The aim is to find the pressure that brings the entropy at 298 K of TiAl3 (I4/mmm) to 21.1 J/(K·mol of atoms), with a tolerance of 0.1 J/(K·mol of atoms). Runs were done with PET-OMAD-S in UPET. Calculations can be carried out at 0, 1.5, 3 and 6 GPa only.

At 0 GPa, a value of 22.8 J/(K·mol of atoms) is obtained.

3 GPa was taken next, giving 21.8 J/(K·mol of atoms). This follows because the first run, made at an extreme setting, was too high, so only settings on one side were left.

The linear estimate based on the last two points is about 5.1 GPa. Since 6 GPa is the nearest setting that can be used, it was run next and yields 21.1 J/(K·mol of atoms).

The result is close enough to the target of 21.1 J/(K·mol of atoms), and three runs were needed in total.